Tuning the band gap of Bi5SbTe8Se (single layer) by strain along a shortest lattice vector under uniaxial stress

At which strain along a shortest lattice vector under uniaxial stress does the band gap of Bi5SbTe8Se (single layer) come to 0.750 eV, within 0.005 eV? I used LDA calculations in CP2K 2026.2 to find out. All calculations start from structures that I relaxed earlier with PBEsol. My runs can be set up at -0.75, 0, +0.75 and +1.5 % and nowhere else.

I started at 0 %, which gives 0.729 eV.

The value is too low. With a single run the direction is not yet clear, so I tried +0.75 % next, which gives 0.701 eV.

Taking the last two runs and joining them by a straight line gives about -0.56 % for the target. Running -0.75 %, the closest available, gives 0.750 eV.

I accepted this value, since it lies within the tolerance, and made no further runs.